**Crystals that contain germanium: crystal with a given formation energy**

Of 11 crystals that contain germanium, one with a formation energy of -1.928 eV/atom, within 0.100 eV/atom, is sought. Each candidate is calculated in turn with r2SCAN in the unnamed plane-wave code.

For each candidate, the volume per atom is already available from earlier calculations:

\begin{tabular}{lr}
\hline
candidate & volume per atom (Å³) \\
\hline
ZnGeSe3 (R-3) & 23.389 \\
Ge3Sn3N8 (Cc) & 14.423 \\
Si4GeSn3 (Pm-3m) & 21.150 \\
Cu6GeSn (Pmm2) & 13.224 \\
Zr2GeO6 (Immm) & 10.368 \\
TiGeO4 (I-4m2) & 10.975 \\
Ni2PdIrSi2Ge2 (Pm) & 13.962 \\
GeSn2Se4 (C2/m) & 26.084 \\
HgGeTeS (P4/mmm) & 24.494 \\
BaGe2PbO6 (P4/mmm) & 11.672 \\
Ge5Sn7 (P3m1) & 29.994 \\
\hline
\end{tabular}

Earlier results for crystals that contain germanium show that those with a larger volume per atom mostly have a higher formation energy. This guides the choice among the candidates. First, Si4GeSn3. Result: 0.494 eV/atom. Too high, so a crystal with a smaller volume per atom is next: Zr2GeO6, with volume per atom 10.368 Å³. It gives -2.741 eV/atom. The last two results, joined by a straight line, place the target near a volume per atom of 13.078 Å³. Cu6GeSn, with 13.224 Å³, comes nearest and gives 0.035 eV/atom. The linear estimate for the volume per atom is about 11.204 Å³, and of the remaining candidates TiGeO4 comes nearest, with 10.975 Å³. It gives -2.518 eV/atom. Estimate (straight line, last two results): volume per atom of 11.495 Å³. Remaining candidate closest to it: BaGe2PbO6, 11.672 Å³. Result: -1.889 eV/atom. This crystal is the one sought, and the search ends.